This section follows a search for the share of Nb replaced by W at which the Debye temperature of Nb (bcc) equals 328.1 K within 3.0 K, using PET-OMAD-S in UPET 0.3.1. We cannot choose the setting freely, because runs are possible only at 0, 25, 50, 75 and 100 %.

At 50 %, the starting point, the result is 279.9 K. This value lies below the target. One run alone does not tell us in which direction to go, so we try 75 % next and obtain 321.6 K.

That step was not large enough, although the direction was correct. At 100 %, further along, the result is 329.4 K. This result is close enough to the target of 328.1 K, and the search stops after three runs. If we interpolate between the runs, the value 328.1 K itself is reached at roughly 95.8 %.